The aim here is to find the biaxial strain in the (001) plane that gives Zr3Ru2WSi3 (Amm2) a density of 8.1 g/cm³ within 0.1 g/cm³. All calculations were done with PBE in VASP 6.6.1. Only -1.5, 0, +1.5 and +3 % can be used as settings.

The first run, at 0 %, gives 8.4 g/cm³. The value so far is too high. Since stretching a crystal usually lowers its density, I moved to +3 %, which gave 8.1 g/cm³. The value is within the tolerance, so the search was complete after two runs.